Calculations with SevenNet-l3i5 in SevenNet are used to find which of 13 crystals that contain manganese has a Young's modulus of 62.5 GPa, within 7.0 GPa. They are made for one candidate at a time. We begin from the volume per atom of the candidates, available from earlier calculations and listed below.

```json
[
  {"candidate": "MnCo3 (P4/mmm)", "volume per atom (Å³)": 10.18},
  {"candidate": "Sr2MnSnO6 (P-3m1)", "volume per atom (Å³)": 14.70},
  {"candidate": "Mn2Cu2AsP (P4mm)", "volume per atom (Å³)": 13.02},
  {"candidate": "MnAl4Co2Ni (Cmmm)", "volume per atom (Å³)": 12.11},
  {"candidate": "NbMnCo3Cu3 (P-4m2)", "volume per atom (Å³)": 12.15},
  {"candidate": "MnCu7As4 (Amm2)", "volume per atom (Å³)": 14.54},
  {"candidate": "MnIn4Ni8Re3 (Pm-3m)", "volume per atom (Å³)": 14.14},
  {"candidate": "Mn2CdNi4Si (R-3m)", "volume per atom (Å³)": 12.59},
  {"candidate": "MnF2 (P4_2/mnm)", "volume per atom (Å³)": 13.79},
  {"candidate": "Mn3FeSb4 (P2/m)", "volume per atom (Å³)": 19.35},
  {"candidate": "Ba2TiMnO6 (Fm-3m)", "volume per atom (Å³)": 12.87},
  {"candidate": "MnCoTe2 (Pmma)", "volume per atom (Å³)": 17.46},
  {"candidate": "Mn2FeSi (Heusler)", "volume per atom (Å³)": 10.98}
]
```

The choice is guided by what earlier results show for crystals that contain manganese: a larger volume per atom usually comes with a lower Young's modulus. We begin with Mn2FeSi and obtain 209.6 GPa. This is too high, so the next candidate should have a larger volume per atom: Sr2MnSnO6, with a volume per atom of 14.70 Å³. It gives 49.3 GPa. A straight line through the last two points meets the target at a volume per atom of about 14.39 Å³. The nearest candidate left, MnCu7As4 with 14.54 Å³, gives 58.9 GPa. This crystal is therefore the one we were looking for.